### Screening crystals that contain aluminium for a wanted effective hole mass

Out of 8 crystals that contain aluminium, we want the one with an effective hole mass of 0.26 mₑ within 0.02 mₑ. The effective hole mass comes from mTASK calculations in VASP 6.6.1, done candidate by candidate. The crystal structures were relaxed beforehand with HSE06, not with the method used for these values.

For each candidate, the band gap is known from earlier calculations and is given in the following table.

\begin{tabular}{lr}
\hline
candidate & band gap (eV) \\
\hline
AlCd2AgTe4 (I-42m) & 2.29 \\
ZrAl2PbO6 (R32) & 3.16 \\
NaAlHg2S4 (I-42m) & 2.18 \\
Sc2AlN3 (I4/mmm) & 1.20 \\
ZnAlPS (R3m) & 3.66 \\
AlCdAgHgTe4 (I-4) & 1.53 \\
ScAlGa4In2As8 (Pm) & 1.05 \\
AlAgHg2Te4 (I-42m) & 0.94 \\
\hline
\end{tabular}

For crystals that contain aluminium, earlier results show an effective hole mass that is mostly larger where the band gap is larger. We let this guide which candidate to try.

We begin with NaAlHg2S4 and obtain 0.71 mₑ.

The result is above the target. We move to a smaller band gap and pick AlAgHg2Te4 (0.94 eV), which gives 0.26 mₑ.

That meets the target of 0.26 mₑ within the tolerance, and the search stops here.